The biaxial strain in the (110) plane at which CdSe (zinc blende) reaches a target density

Runs with r2SCAN in VASP are used to find the biaxial strain in the (110) plane at which CdSe (zinc blende) has a density of 5.494 g/cm³, to within 0.007 g/cm³. Calculations are available only at the following settings: 0, +0.8, +1.6 and +2.4 %.

At +2.4 %, the first run yields 5.365 g/cm³.

It is known that stretching a crystal usually lowers its density. With the current value too low, the next run therefore uses +1.6 % and returns 5.410 g/cm³.

The last two runs, joined by a straight line, point to about +0.11 %. The nearest setting that can be used is 0 %, giving 5.497 g/cm³.

The result agrees with the target of 5.494 g/cm³ within the tolerance, so the search stops here.

The complete record of these runs follows, arranged in the order in which they were performed.

| strain (%) | density (g/cm³) |
|---|---|
| 2.4 | 5.365 |
| 1.6 | 5.410 |
| 0 | 5.497 |